**Screening crystals that contain lead for a target minimum direct gap**

Among 10 crystals that contain lead, we look for a minimum direct gap of 0.237 eV, within 0.050 eV, and run PBE in PySCF on one candidate at a time. The structures come from a prior relaxation with PBEsol. For every candidate, we know the mean atomic mass in advance, as the table shows.

```
candidate	structure	mean atomic mass (u)
CsPbBrCl2	P4/mmm	98.2
Cs2GePbI6	Fm-3m	130.7
SnPbBi2O6	R32	84.0
CsPbBr3	I4/mcm	116.0
Cs2PbO3	Cmcm	86.8
Zn5PbTe5Se	P3m1	104.3
HfTiPb2O6	P4mm	73.7
PbAsO3	Fm-3m	66.0
Hf2SnPbO6	P4/mmm	77.9
BaHf2PbO6	Pmm2	79.8
```

The search draws on earlier results for crystals that contain lead, in which the minimum direct gap is mostly smaller where the mean atomic mass is higher.

Our first calculation, on HfTiPb2O6, returns 1.967 eV.

Since the value lies above the target, we choose a higher mean atomic mass and calculate Zn5PbTe5Se (104.3 u), which gives 0.257 eV.

This crystal meets 0.237 eV, and the search concludes.